Finding the pressure that gives NiHg4 (Im-3m) a chosen lattice parameter a

The task is to find the pressure that brings the lattice parameter a of NiHg4 (Im-3m) to 5.9184 Å, within 0.0060 Å. Each run is a PBEsol calculation in Quantum ESPRESSO. Only the settings 0, 1.5, 3, 4.5 and 6 GPa are open to us.

The first run, at 0 GPa, gives 6.0176 Å. So far the value is too high. We know that pressure usually shortens the lattice parameters. The search therefore moves to 1.5 GPa. The result is 5.9827 Å.

Draw a straight line through the last two results. It meets the target near 4.3 GPa. We run the nearest setting, 4.5 GPa, and get 5.9161 Å. This meets the target within the tolerance. The search took three runs.